**Biaxial strain in the (0001) plane as a means of setting the in-plane stress of MgZnO2 (R3m)**

Calculations with revPBE+D3, run in SIESTA, are used to locate the biaxial strain in the (0001) plane at which the in-plane stress of MgZnO2 (R3m) comes to 2.905 GPa, with a tolerance of 0.500 GPa. Calculations are available at -2.4, -1.2, +1.2 and +2.4 % and at no other settings.

Starting at −2.4 % gives a value of −5.495 GPa. With the current result too low, the next step follows from the fact that more stretching needs more tensile stress. That step is −1.2 %, and its value is −2.716 GPa.

Drawing a straight line through the two latest points, one expects the target at roughly +1.2 %. At +1.2 %, the nearest setting available, the calculation gives 2.664 GPa. This lies within the tolerance of the target, and the search ends after three runs.